At what thickness of a film with (0001) faces does the minimum direct gap of Li3Bi (P6_3/mmc) reach 0.92 eV, within 0.01 eV? We answer this with PBE+D3(BJ) calculations in SIESTA 5.4.2. The crystal structures had been relaxed with PBE before these calculations. Runs are limited to 4.3, 8.5, 12.8 and 17 Å, and no intermediate settings are available.

At 4.3 Å, the starting point, the result is 1.11 eV. At the extreme setting used first, the value was too high. Settings on one side are therefore the only ones left, and 12.8 Å was tried next. It gave 0.95 eV. This step went the right way without reaching the target. Continuing in the same direction to 17 Å gives 0.92 eV. With this, the target of 0.92 eV is met within the tolerance, and the search stops here.